## Biaxial strain in the (001) plane needed for a chosen band gap in BaYSe2F (P4/mmm)

Question: at which biaxial strain in the (001) plane does the band gap of BaYSe2F (P4/mmm) come to 2.382 eV, within 0.007 eV? I answer it with HSE06 calculations in VASP. Before computing the values, I relaxed the structures with r2SCAN. Only -3, -2, -1 and 0 % can be computed, so I stay with those.

I begin with 0 % and get 2.405 eV. Since the first run sat at an extreme setting and gave too high a value, only one direction is left to search. The next run used -1 %. It gave 2.368 eV. The search ends without a match. -1 % and 0 % are neighbouring settings whose results bracket 2.382 eV, yet both miss the tolerance. I keep -1 % as the closest, at 2.368 eV. Interpolating linearly, 2.382 eV would be reached at about -0.6 %.